We ask at which biaxial strain in the (001) plane the Young's modulus of C (diamond) reaches 1077.4 GPa, within 10.0 GPa, and answer this with calculations using PBEsol in Quantum ESPRESSO 7.5. We restrict the runs to -3, -1.5, 0, +1.5 and +3 %, and no intermediate settings are computed.

Starting at 0 %, we find 1138.1 GPa.
We need a second point to find the direction, as the result is too high. At +3 %, the calculation yields 1003.4 GPa.
The two most recent runs define a straight line that meets the target at about +1.4 %. The run at +1.5 %, the nearest available setting, gives 1070.5 GPa.
This meets the target of 1077.4 GPa within the tolerance, so no further runs are needed.